Among 12 crystals of three elements, a crystal with an effective electron mass of 1.135 mₑ, within 0.070 mₑ, is sought. Each candidate is calculated in turn with PBEsol+D3(BJ) using GPAW. All structures were relaxed with r2SCAN+D3(BJ) before these calculations. The band gap of each candidate is known from earlier calculations and is listed below.

```
candidate  structure  band gap (eV)
Ga4Se3S         P3m1          1.012
Al2TeSe        P-6m2          0.870
SiSeS           P3m1          0.717
H2C7S6           P-1          1.028
In4Se3S         P3m1          0.424
Ga4Se3S           Cm          1.030
SbI3Cl8          P-1          1.067
MgH2O2         P-3m1          4.531
Ga3In5Se8       P3m1          0.395
MgZnI4          P2/m          2.138
AsPO4           Pnma          4.738
CdH2O2         P-3m1          1.594
```

Earlier results for crystals of three elements show that a larger band gap mostly comes with a larger effective electron mass. This trend guides the choice of candidates. The first candidate is MgZnI4, with a calculated effective electron mass of 0.766 mₑ. Too low. Moving to a larger band gap, the next candidate is MgH2O2 (4.531 eV), with a result of 0.495 mₑ. Against the rule of thumb, MgH2O2 moved the result away from the target. The band gap is therefore not the only factor, and the search goes on. Since the value falls short of the target, a crystal with a larger band gap is chosen next. This is AsPO4, at 4.738 eV, which gives 1.161 mₑ. This lies inside the tolerance, which identifies this crystal as the one sought.